So, for ZrMo2O8 (C2/c), we're looking for the strain along [100] under uniaxial stress where the transverse strain comes out at -0.4 %, within 0.1 %. Each run is a PBE calculation in VASP. Our options for the calculation are -2, -1, +1 and +2 %. Any answer has to be one of these.

The first run, at -2 %, gives 1.1 %.

Here is the reasoning. The value is too high, and a crystal that is stretched in one direction usually shrinks across it. Following that, we pick +1 % and get -0.5 %.

Here the result is inside the tolerance, and the search is done after two runs.

Between the runs, an interpolation puts exactly -0.4 % at about +0.81 %.